The goal is a band gap of 0.6 eV, with a tolerance of 0.1 eV. We go through 9 crystals of space group P-43m that contain selenium one at a time and calculate the band gap with PBEsol+D3 in SIESTA.

The table below collects the formation energy of the candidates from earlier calculations.

```
candidate	formation energy (eV/atom)
CsK3Na4Se4	-1.104
Zn4TeSe3	-0.457
Mg4TeSe3	-1.114
Na3LuCdSe4	-0.936
Hg4TeSe3	-0.152
Cd4TeSe3	-0.454
BaNa3LuSe4	-1.221
Cs3KNa4Se4	-1.077
Na3CaLuSe4	-1.244
```

Among crystals of space group P-43m that contain selenium, a higher formation energy mostly goes with a smaller band gap, according to earlier results. The search uses this to choose among the candidates.

1. We start with Mg4TeSe3, which gives 2.2 eV.
2. The result lies above the target. We move to a higher formation energy and take Cd4TeSe3 (-0.454 eV/atom), which yields 0.6 eV.

The search therefore ends with this crystal as the one sought.